For Cd2SO (P4/mmm), the biaxial strain in the (110) plane is to be found at which the density equals 6.542 g/cm³ to within 0.008 g/cm³. The question is answered by calculations with PBE, using SIESTA. No settings other than -1, -0.5, 0, +0.5 and +1 % were considered in the calculations.

The search is started at -0.5 %, where 6.584 g/cm³ is obtained.

The next run used +0.5 %, which gave 6.506 g/cm³. This setting was chosen on the side indicated by physics, since stretching a crystal usually lowers its density and the preceding value was too high.

The target is estimated at about +0.04 % by a straight line through the two latest runs. The nearest setting that can be used is 0 %, and it gives 6.546 g/cm³.

The deviation from the target is within the tolerance. The search was therefore closed.